The question addressed here is at which pressure the volume per atom of ZrPCl (P-4m2) comes to 21.07 Å³, allowing a deviation of 0.02 Å³. Calculations with vdW-DF-cx, run in SIESTA, are used to answer it. Calculations in this data set can be run only at 0, 0.5, 1 and 2 GPa, and no intermediate settings are available.

The first run, at 0 GPa, gives 21.21 Å³.

The value so far was too high, and since pressure lowers the volume per atom, the search moved to 1 GPa, which gave 20.95 Å³.

According to a linear estimate based on the last two runs, the target is reached at about 0.54 GPa. The nearest available setting is 0.5 GPa, where the result is 21.08 Å³.

With this the search was complete, since the result is within the tolerance.